# GaIn2N3 (P-3m1): the biaxial strain in the (0001) plane at which a target maximum zone-centre phonon frequency without LO shift is reached

The question is at which biaxial strain in the (0001) plane the maximum zone-centre phonon frequency without LO shift of GaIn2N3 (P-3m1) reaches 517.2 cm⁻¹, within 2.0 cm⁻¹. It is answered by PBEsol calculations in Quantum ESPRESSO. Runs may be carried out at 0, +1, +2 and +3 %, and at no other settings.

The search is started at 0 %, where 560.2 cm⁻¹ results.

Too high a value was returned by the first run, made at an extreme setting. This left settings on a single side, of which +1 % was taken next. It gave 546.5 cm⁻¹.

About +3.1 % is obtained as a linear estimate from the last two runs. +3 % is the nearest setting available, and 518.0 cm⁻¹ is found there.

This result is accepted, as it falls within the tolerance of the target. The search required three runs.

For reference, all runs are collected below in the order in which they were made.

```
strain (%)  max. phonon at Γ, no LO shift (cm⁻¹)
0                                          560.2
1                                          546.5
3                                          518.0
```